### Search across crystals that contain lead for a given maximum zone-centre phonon frequency without LO shift

The aim is to find, among 12 crystals that contain lead, one with a maximum zone-centre phonon frequency without LO shift of 143 cm⁻¹ within 20 cm⁻¹. Candidates are calculated one by one using PBE in VASP.

For reference, the table below lists the mean nearest-neighbour distance of every candidate, taken from earlier calculations.

```
candidate	mean nearest-neighbour distance (Å)
Pb4SeS3 (R-3m)	3.020
PbIBr (P4/nmm)	3.316
PbIF (P4/nmm)	2.857
NbPbAsO6 (P312)	1.970
TaAlPb2O6 (P4/mmm)	2.107
La2TiPbO6 (R-3)	2.125
Mg3PbF8 (Pm-3m)	2.261
Ba2HfPbO6 (Fm-3m)	2.274
ZrHfPb2O6 (Cm)	2.124
SrTi2PbO6 (P4/mmm)	2.136
Li4PbSe2I2 (P4/mmm)	2.700
Si4PbC5 (R3m)	1.913
```

Among crystals that contain lead, a larger mean nearest-neighbour distance has mostly gone with a lower maximum zone-centre phonon frequency without LO shift in earlier results. The search uses this to decide which candidate to try.

1. We begin with PbIF, which gives 268 cm⁻¹.
2. Since the value is too high, Pb4SeS3 is tried next because of its larger mean nearest-neighbour distance of 3.020 Å. Its result is 222 cm⁻¹.
3. A straight line through the last two results puts the target at a mean nearest-neighbour distance of about 3.300 Å. Of the remaining candidates, PbIBr comes closest (3.316 Å), and it gives 109 cm⁻¹.

The search ends here without a match. On the basis of the results so far and the rule guiding the search, the wanted crystal should have a mean nearest-neighbour distance between 3.020 Å and 3.316 Å, but none of the candidates not yet calculated falls in that range. The closest result was that of PbIBr, at 109 cm⁻¹.